### Matching a wanted density of states near the Fermi level within crystals that contain tantalum: a computational search

Which of 8 crystals that contain tantalum has a density of states near the Fermi level of 0.454 states/eV per atom, within 0.030 states/eV per atom? We calculate the density of states near the Fermi level one candidate at a time with r2SCAN in the unnamed plane-wave code.

Earlier calculations provide the following mean nearest-neighbour distances for the candidates.

```
candidate           mean nearest-neighbour distance (Å)
Ta8Cr (I4/mmm)                                    2.776
TiTaN2 (Imm2)                                     2.161
TaPtMo2 (P4_2/mmc)                                2.585
TaNb2N3 (Immm)                                    2.171
TaRu (P4/mmm)                                     2.742
Ta2AlW (P4_2/mmc)                                 2.616
Ta8Pt (I4/mmm)                                    2.833
Ta2VN3 (P-6m2)                                    2.161
```

Since earlier results for crystals that contain tantalum mostly pair a larger mean nearest-neighbour distance with a higher density of states near the Fermi level, we choose candidates accordingly.

We start with Ta8Cr, which gives 1.184 states/eV per atom. The value is above the target. The next candidate should have a smaller mean nearest-neighbour distance. TaNb2N3 has 2.171 Å, and it gives 0.443 states/eV per atom. This is the crystal we were after, which completes the search.